Target mean nearest-neighbour distance among crystals that contain germanium

Which of 10 crystals that contain germanium has a mean nearest-neighbour distance of 2.65 Å, within 0.04 Å? The mean nearest-neighbour distance is calculated with r2SCAN in the unnamed plane-wave code, one candidate at a time. Known mean atomic mass of each candidate:

```
candidate	mean atomic mass (u)
Sc2GeTe (R-3m)	72.5
Si3GeN4O2 (P1)	24.5
Ti2SiGeO8 (I-4m2)	27.0
VGe (P2_13)	61.8
SiGe2Sn (I2_12_12_1)	73.0
Cu6GeSn (Pmm2)	71.6
Zn4SiGe3O12 (R3)	35.0
Ge5Pb3 (R3m)	123.1
Ru3Ge (P6_3/mmc)	94.0
Pt8Si7Ge (Pm)	114.4
```

In earlier results for crystals that contain germanium, mean atomic masses and mean nearest-neighbour distances mostly rise together, a higher mean atomic mass going with a larger mean nearest-neighbour distance. This guides the choice.

For VGe, tried first, the mean nearest-neighbour distance comes out at 2.45 Å. Too low, hence SiGe2Sn, with mean atomic mass 73.0 u, which is higher. It gives 2.48 Å. Too low. Next is Ru3Ge, whose mean atomic mass is higher (94.0 u). Result: 2.63 Å. So this crystal is the one sought.